For GaPO4 (P3_121), which biaxial strain in the (0001) plane gives a band gap of 4.67 eV, to within 0.01 eV? Calculations with LDA, run in VASP 6.6.1, will tell us. Calculations are possible at 0, +1.2, +2.4 and +3.6 %, but not at any setting in between.

The first calculation is made at 0 % and gives 4.70 eV. At the extreme setting the value is too high. With no setting further out to try, the search has to continue on the opposite side, and +1.2 % is the next candidate. Its result is 4.67 eV. As this falls within the tolerance, we stop the search, having made two runs in total.